Among 10 crystals that contain aluminium, we look for one with a Debye temperature within 10.00 K of 194.30 K. Calculations with PET-OMat-S in UPET are run for one candidate at a time.

For each candidate the volume per atom is already known from earlier calculations:

| candidate | structure | volume per atom (Å³) |
|---|---|---|
| Al8Ni5Cu2Ru | Cmmm | 12.502 |
| TiAl4CoNi2 | Pm | 14.206 |
| Al2GaInSb2As2 | Pm | 28.275 |
| Al8As5P3 | Amm2 | 22.490 |
| Ta6AlSiC4 | P-6m2 | 13.181 |
| Al3In3P2N4 | Cm | 15.936 |
| Li3Al2NiO6 | C2/m | 8.390 |
| AlGaInSb3 | Pmm2 | 32.173 |
| LiAlS2 | R-3m | 16.020 |
| AlIn3Bi2As2 | Cm | 32.851 |

In crystals that contain aluminium, as earlier results show, the Debye temperature is mostly lower where the volume per atom is larger. This points to which candidate to take. First, Li3Al2NiO6 is calculated. The result is 761.18 K. Since the value is too high, we choose AlGaInSb3, whose volume per atom is larger, at 32.173 Å³. Its result is 223.97 K. The result is above the target. We therefore turn to a crystal with a larger volume per atom, namely AlIn3Bi2As2 (32.851 Å³), and obtain 194.86 K. Since this result lies within the tolerance, this crystal is the one sought.